Search among crystals of space group P4/nmm that contain antimony for a given maximum zone-centre phonon frequency without LO shift

Target: a maximum zone-centre phonon frequency without LO shift of 122 cm⁻¹, within 10 cm⁻¹, among 13 crystals of space group P4/nmm that contain antimony. Candidates are run one by one with MACE-MPA-0 in MACE. Already available for all candidates is the mean atomic mass:

\begin{tabular}{lr}
\hline
candidate & mean atomic mass (u) \\
\hline
LaMgBiSb & 123.49 \\
YScSb & 85.21 \\
NaCaSb & 61.61 \\
TaSiSb & 110.27 \\
LaSbSe2O & 86.92 \\
GdAuSb2 & 149.44 \\
La2SbTe3 & 130.40 \\
CrSbN & 62.59 \\
LiAuSb & 108.56 \\
LaAgBiSb & 144.38 \\
MoSbN & 77.24 \\
LaPdBiSb & 144.02 \\
LaBeSbO & 71.42 \\
\hline
\end{tabular}

Among crystals of space group P4/nmm that contain antimony, a higher mean atomic mass has mostly gone with a lower maximum zone-centre phonon frequency without LO shift in earlier results, and the choice follows this.

First: La2SbTe3, with a maximum zone-centre phonon frequency without LO shift of 151 cm⁻¹. The result exceeds the target, so the search moves to a higher mean atomic mass: LaPdBiSb (144.02 u) yields 133 cm⁻¹. That is too high, so a crystal with a higher mean atomic mass is next: LaAgBiSb, at 144.38 u. It gives 123 cm⁻¹. With this result the search is complete: this crystal meets 122 cm⁻¹.